This search looks for the biaxial strain in the (110) plane that brings the mean nearest-neighbour distance of TiAu4 (I4/m) to 2.7939 Å. A deviation of up to 0.0009 Å is accepted. All runs use mBEEF in VASP. Calculations could be carried out at 0, +0.8, +1.6 and +2.4 % and at no other settings.

A first calculation at +0.8 % returns 2.7810 Å. The result so far is too low. It is known that stretching a crystal usually moves its atoms apart. The next run therefore uses +1.6 %. It gives 2.7876 Å. By a linear estimate, the target lies at roughly +2.36 %. The run is made at +2.4 %, the nearest available setting. It returns 2.7934 Å. The tolerance is met, and the search stops after three runs.